Targeting a given bulk modulus within crystals of space group P-3m1 that contain nitrogen

Which of 13 crystals of space group P-3m1 that contain nitrogen has a bulk modulus of 117.22 GPa within 8.00 GPa? To answer this, the bulk modulus was calculated candidate by candidate using PBE in VASP. The volume per atom of each candidate, taken from earlier calculations, is listed below.

<table>
<tr><th>candidate</th><th>volume per atom (Å³)</th></tr>
<tr><td>MgZn2N2</td><td>11.268</td></tr>
<tr><td>ScInN2</td><td>12.277</td></tr>
<tr><td>GaIn2N3</td><td>11.947</td></tr>
<tr><td>ScGaInN3</td><td>11.437</td></tr>
<tr><td>Y2InN3</td><td>14.141</td></tr>
<tr><td>ZrMoN2</td><td>11.182</td></tr>
<tr><td>TiMoN2</td><td>9.903</td></tr>
<tr><td>SrMg2N2</td><td>14.676</td></tr>
<tr><td>HfMoN2</td><td>11.003</td></tr>
<tr><td>Li2SnN2</td><td>10.302</td></tr>
<tr><td>MgHg2N2</td><td>14.687</td></tr>
<tr><td>Ti2AlN3</td><td>9.259</td></tr>
<tr><td>Zn2PbN2</td><td>14.304</td></tr>
</table>

Among crystals of space group P-3m1 that contain nitrogen, a larger volume per atom has mostly gone with a lower bulk modulus in earlier results, and the selection was made accordingly. Starting with TiMoN2, the bulk modulus comes out as 311.55 GPa. The value lies above the target. SrMg2N2, whose volume per atom is larger at 14.676 Å³, was calculated next and gives 93.14 GPa. The linear estimate from the last two results is a volume per atom of about 14.150 Å³. The closest remaining candidate is Y2InN3, with 14.141 Å³, and it yields 157.42 GPa. A straight line through the last two results puts the target at a volume per atom of about 14.476 Å³. Of the remaining candidates, Zn2PbN2 (14.304 Å³) comes nearest and gives 109.24 GPa. This crystal is the one sought, and the search ends after four runs.